The aim is to find the biaxial strain in the (11-20) plane at which the in-plane stress of AlGa4Sb5 (R3m) reaches 0.9 GPa, within 0.2 GPa. Calculations with r2SCAN in VASP are used. The available settings are limited to -1.6, -0.8, +0.8 and +1.6 %.

A first run at -0.8 % gives -1.0 GPa. The current value is too low, and more stretching needs more tensile stress. The search therefore moves to +1.6 %, which yields 1.8 GPa.

The last two runs, joined by a straight line, point to about +0.83 %. The nearest setting, +0.8 %, gives 0.9 GPa. This satisfies the target within tolerance, and the search ends.